## Finding the strain along [111] under uniaxial stress that gives SiSn (zinc blende) the wanted volume per atom

Our goal here: a volume per atom of 28.127 Å³ for SiSn (zinc blende), within 0.030 Å³, by choosing the right strain along [111] under uniaxial stress. All runs are done with PBE in VASP. The available settings are -1, 0, +1 and +2 %. Nothing in between can be computed.

The first setting is 0 %, which gives 27.933 Å³. A value that is too low has to be corrected, and because stretching a crystal usually gives it more volume, the correction means going to +2 %. That run gives 28.307 Å³. From the last two runs, a linear estimate puts the target at roughly +1.0 %. We run at +1 %, as close as we can get, and obtain 28.117 Å³. This value is close enough to the target, and we stop after three runs.